One candidate at a time, the Young's modulus of 12 crystals of space group Cm is calculated with MACE-MPA-0 in MACE 0.3.16 until one lies within 3.00 GPa of 91.17 GPa. The table below lists the mean nearest-neighbour distance for each candidate, taken from earlier calculations.

| candidate | mean nearest-neighbour distance (Å) |
|---|---|
| AlGa2InBi3As | 2.6626 |
| Na4Mg4SbP3 | 2.6592 |
| MgCuO2 | 1.9700 |
| ScBSb2 | 2.3555 |
| YSc3Ga2N6 | 2.0329 |
| AlGa2In2As5 | 2.5160 |
| Ga8SbAsP6 | 2.4024 |
| MgZn3Cd3O7 | 2.0587 |
| InCd2AgSe4 | 2.6426 |
| AlGaIn2AsP3 | 2.4575 |
| Mn2CuAuSb2 | 2.6682 |
| AlGaInSb3 | 2.7125 |

In earlier results for crystals of space group Cm, the Young's modulus is mostly lower where the mean nearest-neighbour distance is larger. This is used to choose the next candidate.

For Ga8SbAsP6, the first candidate, the Young's modulus comes out as 100.08 GPa. Too high. Next comes AlGa2In2As5, whose mean nearest-neighbour distance is larger, at 2.5160 Å, and its result is 67.29 GPa. From a linear estimate through the last two results, the target lies near a mean nearest-neighbour distance of 2.4333 Å. The closest remaining candidate is AlGaIn2AsP3, at 2.4575 Å, which gives 89.13 GPa. Its value matches the target of 91.17 GPa within the tolerance, so the search ends here.